Which of 11 crystals of space group P3m1 has an elastic constant C11 of 216.19 GPa, within 9.00 GPa? The elastic constant C11 is calculated for one candidate at a time, with PET-OMat-S in UPET.

Earlier calculations give the volume per atom of each candidate. The table below lists them.

```
candidate,volume per atom (Å³)
AlGa2In3P6,23.6
In6Sb3As2P,32.5
AlGaBN3,9.5
TiCoNiSi6,14.2
Hg3TeSe2,32.9
BeHgS2,20.0
MnZn3Cd2O6,14.2
ZnSnN2,14.1
GaAlP2,20.9
VSi3C4,10.8
Ti2Fe8WMo,12.3
```

For crystals of space group P3m1, earlier results link a larger volume per atom with a lower elastic constant C11 in most cases. The choice of the next candidate followed this rule. Ti2Fe8WMo is calculated first. Its elastic constant C11 comes out as 252.58 GPa. This exceeds the target. TiCoNiSi6 is chosen next, since its volume per atom of 14.2 Å³ is larger. The result is 211.59 GPa. The crystal meets the condition. The search took two runs.